The task is to find the shear strain between [11-20] and [1-100] that brings the minimum direct gap of Al3SbAs2 (P3m1) to 0.738 eV, within 0.020 eV. Each run is a calculation with G0W0@LDA in ABINIT. Before these calculations, all structures were relaxed with PBE. Calculations are available only at the following settings: 0, +2.25, +4.5 and +6.75 %.

The search starts at 0 %, which gives 0.993 eV.

The value from the first run is too high. That run used the outermost setting, so nothing lies further in that direction. We therefore turn to +4.5 %, and obtain 0.742 eV. This lies within the tolerance of the target, so the search ends.